Which of 12 crystals of space group P6_3/mmc has a net spin moment per atom of 0.588 μB, within 0.100 μB? We calculated the net spin moment per atom for one candidate at a time with PBE+U in VASP.

The volume per atom of each candidate is already known from earlier calculations:

| candidate | volume per atom (Å³) |
|---|---|
| Rb3CrGe2O7 | 16.00 |
| Rb3Co2F9 | 16.94 |
| AlInCo4O7 | 11.92 |
| Rb2CrSn3O9 | 15.53 |
| CsK2Co2F9 | 16.94 |
| Cs3Fe2F9 | 19.66 |
| Gd3Y2Zn2 | 27.81 |
| K3FeNi2F9 | 14.43 |
| Rb3FeCo2F9 | 15.54 |
| AlGaCo4O7 | 11.37 |
| Gd2Al3Co | 19.20 |
| EuNiPt2Ge2 | 18.72 |

Going by earlier results for crystals of space group P6_3/mmc, candidates with a larger volume per atom should mostly have a larger net spin moment per atom, so the choice is made on that basis.

We began with Rb3FeCo2F9, which gives 0.400 μB. The result is below the target, so we moved to Rb3Co2F9, whose volume per atom is larger at 16.94 Å³. It gives 0.572 μB. This is the crystal sought, so the search ends here.